We want the pressure at which HfTi7Si7Ge (Pm) has a lattice parameter b of 3.643 Å, within 0.002 Å. To find it, runs are made with PBE in CP2K. The choice of settings is limited to 0, 1.5, 3 and 4.5 GPa, and no further values can be calculated.

The first run, at 0 GPa, gives 3.675 Å. The current value is too high. It is known that pressure usually shortens the lattice parameters, so the appropriate next step is 1.5 GPa, for which the value is 3.664 Å. The last two points, joined by a straight line, reach the target at about 4.4 GPa. The closest available setting, 4.5 GPa, gives 3.642 Å. The result falls within the tolerance, so no further runs are needed. In all, three runs were made.